The search described below seeks the pressure at which KIn9Co2 (P6/mmm) has a maximum zone-centre phonon frequency without LO shift of 243.57 cm⁻¹, within 0.90 cm⁻¹, with every run done with PBE in the unnamed plane-wave code. Runs are available at 0, 0.5, 1 and 2 GPa and at no other settings, which means the setting in question can only be one of these.

The search begins at 0 GPa, where the result is 238.98 cm⁻¹.

With the first run placed at an extreme setting and its result too low, the remaining choices all lay on one side of it. The search therefore continued with 0.5 GPa, and the result there was 243.74 cm⁻¹.

The result is within the tolerance of the target, which concludes the search.